**Finding the biaxial strain in the (110) plane that gives CaLaSn6 (P4/mmm) a target in-plane stress**

This search asks at which biaxial strain in the (110) plane the in-plane stress of CaLaSn6 (P4/mmm) reaches 2.0 GPa, within 0.2 GPa. PBEsol calculations in CP2K 2026.2 answer it. The data set contains runs at -2, -1, +1 and +2 % only.

We start at +1 % and obtain 1.0 GPa. So far the result is too low. Because more stretching needs more tensile stress, the next run uses +2 % and obtains 1.9 GPa. With this result inside the tolerance, the search is complete.